Selection from crystals of space group Fmm2 that contain nitrogen by density

Which of 9 crystals of space group Fmm2 that contain nitrogen has a density of 4.61 g/cm³ within 0.10 g/cm³? To answer this, the density was calculated candidate by candidate using vdW-DF-cx in SIESTA.

For all candidates, the mean atomic mass is already known and is given in the following table.

```
candidate,mean atomic mass (u)
In2B3N5,33.2
AlB2N3,15.1
Rb2Ti2Au2PN3,73.4
BN,12.4
Rb2Hf2Au2PN3,99.5
Rb2Zr2Au2PN3,82.0
ScB2N3,18.1
InB2N3,29.7
B2SbN3,30.9
```

Within crystals of space group Fmm2 that contain nitrogen, earlier results link a higher mean atomic mass to a higher density in most cases. The candidates were chosen on this basis. The search starts with Rb2Hf2Au2PN3, which gives 6.67 g/cm³. The result is too high. The next candidate, In2B3N5, has a lower mean atomic mass (33.2 u) and gives 4.88 g/cm³. The linear estimate from the last two results is a mean atomic mass of about 23.2 u. The closest remaining candidate is ScB2N3, with 18.1 u, and it yields 3.10 g/cm³. A straight line through the last two results puts the target at a mean atomic mass of about 30.9 u. Of the remaining candidates, B2SbN3 (30.9 u) comes nearest and gives 4.57 g/cm³. This crystal meets the criterion, and the search stops here.